# The pressure at which CaSn2PbO6 (P4/mmm) reaches a given band gap

The runs below search for the pressure that gives CaSn2PbO6 (P4/mmm) a band gap of 1.957 eV, allowing 0.070 eV either way. They were done with PBEsol in Quantum ESPRESSO 7.5. Within this data set, results can only be looked up at 0, 5, 10, 15 and 20 GPa.

The search starts at 0 GPa, where the result is 1.577 eV. The first run used a setting at one end of the available range, and its value came out too low. Only settings on one side of it remain, so the next run uses 10 GPa. It gives 2.308 eV. Following a straight line through the two most recent runs, the target would be met at roughly 5.2 GPa. At 5 GPa, the nearest setting, the result is 1.959 eV. Since this falls within the tolerance, the search is complete.